I wanted to find the biaxial strain in the (0001) plane at which Cu2SeS (P3m1) has a density of 5.87 g/cm³ (tolerance 0.01 g/cm³), so I ran VASP with LDA at several settings. I can't choose the setting freely. The runs can be done at -1.5, -0.75, 0, +0.75 and +1.5 % and at no other values.

Starting at 0 %, I got a value of 5.75 g/cm³.

The last result was too low, and since stretching a crystal usually lowers its density, −1.5 % was the sensible next setting. That run gave 5.87 g/cm³.

Close enough to the target, so I stopped here.